### ZnSiN2 (P3m1): finding the biaxial strain in the (0001) plane that gives the wanted minimum direct gap

At what biaxial strain in the (0001) plane does the minimum direct gap of ZnSiN2 (P3m1) reach 0.79 eV, within 0.01 eV? We answer this with PBE calculations in ABINIT. Before these calculations, the structures had been relaxed with PBEsol. Pick from -0.75, 0, +0.75 and +1.5 %. Those are the only settings we can run.

Our first setting is 0 %. It gives 0.77 eV.

The result is too low. To see which way to go, we need a second run. At +1.5 % we get 0.63 eV.

The last change went the wrong way. So we switch sides and run at -0.75 %. The result is 0.83 eV.

The settings -0.75 % and 0 % are neighbours, and the target of 0.79 eV lies between their results. Neither result is within the tolerance, though. The closest is 0 %, with 0.77 eV. A straight line between the two results reaches the target at about -0.25 %.